The aim is to find the biaxial strain in the (001) plane at which the density of MgTl (CsCl type) reaches 7.86 g/cm³, within 0.01 g/cm³. This is determined by calculations with PBEsol in SIESTA. Runs can be carried out at -0.75, 0, +0.75 and +1.5 % and at no other settings.

The first setting tested was -0.75 %, giving 7.90 g/cm³.

It is known that stretching a crystal usually lowers its density. Because the current value is too high, +0.75 % was chosen next, and it yielded 7.80 g/cm³.

From a straight line through the last two points, the target is expected at approximately -0.15 %, so the nearest available setting, 0 %, was used next, giving 7.86 g/cm³.

With this result inside the tolerance, the search was concluded after three runs.